The task is to find the biaxial strain in the (100) plane at which MnCdTe2 (Pmmm) has an in-plane stress of 0.80 GPa, within 0.20 GPa. Calculations with PBE in the unnamed code provide the answer. You can run the calculation only at -2, -1, +1 and +2 %.

The first run, at −2 %, gives −1.83 GPa.

The current value is too low. From physics we know that more stretching needs more tensile stress, so +1 % is the sensible next choice. It yields 0.88 GPa. That meets the target within the tolerance. The search ends here, after two runs.